Choosing the biaxial strain in the (100) plane that gives Si2GeSn3N8 (Pm) a wanted minimum direct gap

We look for the biaxial strain in the (100) plane at which Si2GeSn3N8 (Pm) has a minimum direct gap of 1.273 eV. A deviation of up to 0.010 eV is accepted. The calculations use LDA in CP2K. Before these calculations, the structures were relaxed with another method. That method was PBE. Runs can be carried out at -1, 0, +1 and +2 % and at no other settings.

We begin with a run at 0 %. This gives 1.226 eV. The value so far is too low. The direction of change is not yet known. A run at +2 % is made to find it. It gives 1.062 eV.

By a linear estimate, the target lies at about −0.6 %. We take the nearest available setting, −1 %. The result is 1.275 eV. The result falls inside the tolerance. The search is complete.